The search covers 16 crystals that contain arsenic and seeks a Young's modulus of 297.9 GPa, within 7.0 GPa, using PET-OMAD-S in UPET for one candidate after another.

The table below lists the volume per atom for each candidate, taken from earlier calculations.

```
candidate,structure,volume per atom (Å³)
MgZnSi2Sb2As2,C2,25.265
Al2SbAs,Cm,25.856
Al3InBAs5,R3m,22.059
In4AsP3,P-43m,26.088
In2BiAs,I-42d,32.662
B2SbAs,P-4m2,15.645
Nb3V3As2,R32,14.733
Al2Ga5As4P3,R3m,21.634
GaB4As5,Cm,15.107
V6SiAs,Pm-3,12.648
Al3In3As2P4,Cm,23.665
Cd2SiSnAs4,Aem2,25.900
Al5Sb4As,R3m,27.837
B4AsP3,Cm,12.067
Y2AsPO8,I-4m2,12.568
BaCd2As2,P-3m1,26.762
```

Among crystals that contain arsenic, a larger volume per atom mostly goes with a lower Young's modulus, according to earlier results. The search uses this to choose candidates.

The first result, for MgZnSi2Sb2As2, is 64.7 GPa. The value is too low, so B4AsP3, with a smaller volume per atom of 12.067 Å³, comes next and gives 297.1 GPa. The crystal therefore fits the target, which ends the search.